Which of 13 crystals that contain tellurium has a maximum zone-centre phonon frequency without LO shift of 454 cm⁻¹, within 10 cm⁻¹? Candidates were calculated one at a time using HSE06 in the unnamed plane-wave code.

For all candidates, the mean atomic mass was available beforehand, as listed below.

| candidate | structure | mean atomic mass (u) |
|---|---|---|
| AgInTe2 | I-42d | 119.47 |
| AlCuTe2 | I-42d | 86.43 |
| Zn2AlAgTe4 | I-42m | 97.00 |
| NaZn2AlTe4 | I-42m | 86.39 |
| Ga2Te5 | I4/m | 111.06 |
| Ga2TeSeS | Cc | 75.62 |
| Sb4TeSO4 | Cmmm | 71.07 |
| MgHgTe2 | I-42d | 120.02 |
| SrMnTeO6 | P312 | 40.68 |
| Mg3ZnTe4 | P-43m | 81.09 |
| GeTe | R3m | 100.11 |
| Mg3BeTe4 | P-43m | 74.04 |
| NaAlTe2 | I-42d | 76.29 |

Earlier results for crystals that contain tellurium showed that those with a higher mean atomic mass mostly had a lower maximum zone-centre phonon frequency without LO shift. This trend was used to choose the next candidate.

1. Run one was done for Ga2TeSeS and gave 355 cm⁻¹.
2. Since the value fell short of the target, Sb4TeSO4 was chosen for its lower mean atomic mass of 71.07 u. The result was 450 cm⁻¹.

This crystal fulfilled the target, 454 cm⁻¹, and the search ended after two runs.